We have 12 films with (100) faces, and we want to find one with an electron affinity of 4.12 eV, within 0.10 eV. The electron affinity is calculated with HSE06@PBE in GPAW, one candidate at a time. These calculations did not relax the structures themselves. The structures had already been relaxed with r2SCAN. Here are the candidates together with their band gaps, taken from earlier calculations.

| candidate | crystal structure | film | band gap (eV) |
|---|---|---|---|
| Pb2SeS(100) | P4/nmm | 8.6 Å | 1.7 |
| LiC(100) | Immm | 10.9 Å | 4.6 |
| Cd3TeSeS(100) | Imm2 | 6.5 Å | 2.0 |
| YClO(100) | P4/nmm | 5.8 Å | 5.4 |
| CaLaAlO4(100) | I4mm | 5.6 Å | 3.4 |
| Pb4Te3S(100) | C2/m | 21.8 Å | 1.2 |
| AlInAsP(100) | Pmn2_1 | 4.1 Å | 2.6 |
| SrAgSF(100) | P4/nmm | 6.1 Å | 1.6 |
| SrHBr(100) | P4/nmm | 12.5 Å | 4.7 |
| CdBiS2Br(100) | C2/m | 13.3 Å | 1.8 |
| RbAuI3(100) | C2/m | 5.9 Å | 1.4 |
| TaAlO4(100) | C2/m | 5.8 Å | 6.3 |

Earlier calculations on films with (100) faces show a trend that guides our choice: crystals of this kind with a larger band gap mostly have a smaller electron affinity. Our first choice is TaAlO4(100), and the calculation gives 2.55 eV. Since the value is too low, a crystal with a smaller band gap is chosen next. This is CaLaAlO4(100), with 3.4 eV, and it gives 1.63 eV. The result for CaLaAlO4(100) moved away from the target, against the rule of thumb. So the band gap is not all that matters here. We continue the search. Since the value is too low, a crystal with a smaller band gap is chosen next. This is Pb4Te3S(100), with 1.2 eV, and it gives 4.16 eV. That is within the tolerance, which means we have found the crystal we wanted.